For LiHF2 (R-3m), the in-plane stress depends on biaxial strain in the (0001) plane. The aim is a value of −1.9 GPa, within 0.2 GPa. The calculations are done with PET-OMat-S in UPET. The settings at which a calculation may be performed are restricted to -2, -1, +1 and +2 %.

The first run is at +1 %. It gives 0.7 GPa. So far the result was too high. It is known that more stretching needs more tensile stress. That pointed to −2 % as the next setting. The run gave −1.9 GPa. The target is met within the tolerance. That ends the search after two runs.